Matching a desired elastic constant C44 within crystals that contain bismuth

An elastic constant C44 of 15.13 GPa, within 1.00 GPa, was sought among 10 crystals that contain bismuth by calculating one candidate at a time with SevenNet-l3i5 in SevenNet. For each candidate, the mean nearest-neighbour distance is known from previous calculations and is shown in the table below.

```
candidate   structure  mean nearest-neighbour distance (Å)
Fe2BiSbO6          R3                                2.019
TlBiSeO        P4/mmm                                2.781
TlBiSeS        P4/mmm                                2.976
In4BiAsP2         R3m                                2.651
CuBi2O6      P4_2/mnm                                2.074
Li2NbBiO6        P4/m                                2.099
AlIn3Bi2P2        R3m                                2.694
Ga5BiSb4          R3m                                2.684
LaTi2BiO6      P4/mmm                                2.129
TiBiO3            R3m                                2.016
```

In the search, use was made of the tendency, seen in earlier results for crystals that contain bismuth, of a larger mean nearest-neighbour distance to go mostly with a lower elastic constant C44.

For LaTi2BiO6, the first candidate, the calculation gave 19.11 GPa.

The target having been exceeded, In4BiAsP2 was chosen for its larger mean nearest-neighbour distance of 2.651 Å. Its calculation gave 17.27 GPa.

Too high a result led to the choice of a crystal with a larger mean nearest-neighbour distance, namely Ga5BiSb4 (2.684 Å), which yielded 14.78 GPa.

This crystal was therefore identified as the one sought, after three runs.